To find a crystal with a mean nearest-neighbour distance of 2.6535 Å within 0.0400 Å among 15 crystals of three elements, candidates are calculated one after another with r2SCAN in the unnamed plane-wave code.

Known values of mean atomic mass for the candidates are as follows.

```
candidate          mean atomic mass (u)
TiNbMo2 (Heusler)                  83.2
AgTcO4 (I4_1/a)                    44.8
Pb3SeS2 (I4/mmm)                  127.4
HfSnS4 (Cm)                        70.9
YZrHf2 (Pmm2)                     134.3
In2AsP (R-3m)                      83.9
Zr2TaGe2 (P4/mbm)                 101.7
W3MoSe12 (P4)                      99.7
Ti3Ni2Mo (P4/mmm)                  59.5
AgPd2Sn (P-6m2)                   109.9
Ce3TiO8 (C2/m)                     49.7
VCo6Ge6 (P6/mmm)                   64.6
NiRu2Si6 (Immm)                    47.7
HfNb2Si6 (C222)                    59.2
ScTa3O9 (Pnma)                     56.3
```

The choice is guided by earlier results for crystals of three elements: in these, a higher mean atomic mass mostly comes with a larger mean nearest-neighbour distance. Pb3SeS2 comes first and gives 2.9790 Å. Since the result exceeds the target, the next choice is Zr2TaGe2, whose mean atomic mass of 101.7 u is lower. It yields 2.6570 Å. This crystal meets the target of 2.6535 Å, so the search ends after two runs.